This section searches 12 crystals of space group P2/m for a formation energy of -2.1760 eV/atom, with a tolerance of 0.1000 eV/atom. The formation energy of each candidate is computed in turn with SIESTA at the AM05 level.

From earlier calculations, the mean nearest-neighbour distance of each candidate is known. The values are given in the following table.

```json
[
  {"candidate": "PdPtSe4", "mean nearest-neighbour distance (Å)": 2.53},
  {"candidate": "TaVO5", "mean nearest-neighbour distance (Å)": 1.83},
  {"candidate": "TaMo3", "mean nearest-neighbour distance (Å)": 2.73},
  {"candidate": "PdPtTe2Se2", "mean nearest-neighbour distance (Å)": 2.59},
  {"candidate": "TiMo7", "mean nearest-neighbour distance (Å)": 2.70},
  {"candidate": "Mn3NiF8", "mean nearest-neighbour distance (Å)": 2.04},
  {"candidate": "HfNbW2O8", "mean nearest-neighbour distance (Å)": 1.99},
  {"candidate": "Mn3CuF8", "mean nearest-neighbour distance (Å)": 2.02},
  {"candidate": "LiAgF", "mean nearest-neighbour distance (Å)": 2.12},
  {"candidate": "Bi2P2Te2S", "mean nearest-neighbour distance (Å)": 2.69},
  {"candidate": "Bi4P4TeS5", "mean nearest-neighbour distance (Å)": 2.53},
  {"candidate": "TaPt2SnTe8", "mean nearest-neighbour distance (Å)": 2.76}
]
```

For crystals of space group P2/m, earlier results indicate that the formation energy is mostly higher when the mean nearest-neighbour distance is larger. This rule guided the next choice.

The search begins with HfNbW2O8, which gives -2.3897 eV/atom.

Because the result is too low, Mn3NiF8 is calculated next, as its mean nearest-neighbour distance of 2.04 Å is larger. It gives -2.1917 eV/atom.

This is the crystal being searched for, and the search ends after two runs.